We want to find, among 9 crystals that contain magnesium, one with a formation energy of −1.086 eV/atom (within 0.090 eV/atom). Each candidate is calculated in turn using MACE-MPA-0 in MACE.

From earlier calculations, the volume per atom of each candidate is already known:

| candidate | structure | volume per atom (Å³) |
|---|---|---|
| Mg2ZnHgO4 | Amm2 | 14.29 |
| SrMgNb2O6 | P4/mmm | 13.23 |
| Mg4SiSnO8 | P2/m | 10.41 |
| La2MgSiO6 | R-3 | 11.31 |
| MgCu4P2 | P4_2/mnm | 13.82 |
| Mg4CdSe5 | R3m | 27.70 |
| Ba2MgO3 | P-3m1 | 17.50 |
| MgZn2Se3 | P3m1 | 24.91 |
| MgGa2As2 | R-3m | 21.71 |

For crystals that contain magnesium, earlier results show that those with a larger volume per atom mostly have a higher formation energy. That helps decide which candidate to try next.

The first candidate, Mg2ZnHgO4, gives −1.806 eV/atom. The value is below the target. A crystal with a larger volume per atom is needed, so I took Ba2MgO3 (volume per atom of 17.50 Å³), and it gives −2.388 eV/atom. The rule of thumb fails for Ba2MgO3, whose result is further off. The volume per atom is only part of the picture, so the search continues. Since the result is too low, I moved to a crystal with a larger volume per atom, namely Mg4CdSe5 (27.70 Å³), which gives −1.133 eV/atom. That is within tolerance, so this crystal is the answer to the search.